Ge2N2O (Cmc2_1): reaching a target lattice parameter b by varying the share of Ge replaced by Si

For Ge2N2O (Cmc2_1), the task is to find the share of Ge replaced by Si at which the lattice parameter b comes to 5.52 Å, give or take 0.01 Å. The runs were done with r2SCAN in VASP 6.6.1. One thing to be aware of is that the setting cannot be varied freely. Runs are possible at 0, 25, 50, 75 and 100 % and at no other values.

A first run at 25 % gives 5.70 Å. That lies above the target, and from one run there is no way to know the right direction. So I checked 0 %, and it gives 5.78 Å. From the last two runs, a linear estimate gives about 81 %. Taking the nearest available setting, 75 %, the result is 5.56 Å. The last two points, joined by a straight line, hit the target at about 89 %. The nearest setting to that is 100 %, which comes out at 5.50 Å. Neither 75 % nor 100 % gives a value within the tolerance, although the target of 5.52 Å lies between their results and they are adjacent settings. The closest is 100 %, with 5.50 Å. A linear estimate places the target at about 92 %.

Here are the same runs again as a table, in the order they were done.

| share replaced (%) | b (Å) |
|---|---|
| 25 | 5.70 |
| 0 | 5.78 |
| 75 | 5.56 |
| 100 | 5.50 |